At which biaxial strain in the (0001) plane does Nb2N (P-31m) have a density of 8.287 g/cm³, within 0.020 g/cm³? This is determined with PET-OMAD-S calculations in UPET 0.3.1. Permitted settings for the runs are -2.4, -1.2, 0, +1.2 and +2.4 %. Intermediate values are not available.

The first run, at 0 %, gives 8.371 g/cm³. The value is too high. Since stretching a crystal usually lowers its density, the next run uses +2.4 %, which gives 8.178 g/cm³. A linear estimate from the last two runs puts the target at about +1.0 %. The run at +1.2 %, the closest setting, gives 8.275 g/cm³. With this result inside the tolerance, the search ends. It took three runs.